The exercise asked at which pressure the lattice parameter b of W2MoO9 (Cmmm) reached 12.5996 Å, within 0.0100 Å. Calculations with PET-OMAD-S in UPET were used to answer it. The available settings were 0, 2.5, 5, 7.5 and 10 GPa, and no calculations were made between or beyond them.

At 0 GPa, the first calculation gave 12.7944 Å. The result so far was too high. Since pressure usually shortens the lattice parameters, the next run used 5 GPa, which gave 12.6623 Å. Treating the last two results as lying on a straight line gave an estimate of about 7.4 GPa, so the next run was made at 7.5 GPa, yielding 12.6006 Å. This fell within the tolerance, so the search was complete after three runs.